To find the pressure giving Ba2ZrTiO6 (P4/mmm) a lattice parameter c of 4.10 Å (tolerance 0.01 Å), a series of rigid-ion Morse calculations was run in LAMMPS. Calculations are available only at the following settings: 0, 4, 8 and 16 GPa.

A first calculation at 0 GPa yields 4.16 Å.

Pressure usually shortens the lattice parameters, and the value so far is too high. The next run accordingly uses 4 GPa and yields 4.13 Å.

A linear estimate from the last two points puts the target near 8.0 GPa. The run at 8 GPa, the closest available setting, gives 4.10 Å.

This meets the target of 4.10 Å within the tolerance, and the search stops here.